For SnO2 (rutile), I look for the share of Sn replaced by Si at which the band gap comes to 3.44 eV, within 0.20 eV, using PBEsol in Quantum ESPRESSO 7.5. The available runs cover 0, 25, 50, 75 and 100 %, with nothing in between.

The first result, at 50 %, is 2.37 eV.

The value is too low. With only one run I cannot tell the direction, so I try 75 % next and get 3.55 eV. This lies within the tolerance, so I stop the search.